Goal: a uniaxial stress of -0.9 GPa for Al2Ga4As3P3 (P3m1), within 0.1 GPa, by adjusting the strain along [11-20] under uniaxial stress. Calculations: GFN1-xTB, tblite 0.8.0. Runs are possible at -1, -0.5, +0.5 and +1 % and at no other settings.

At -0.5 % the result is -0.4 GPa. The result so far is too high. Since more stretching needs more tensile stress, I moved to -1 %, which gives -0.9 GPa. That is within the tolerance, so the search ends here.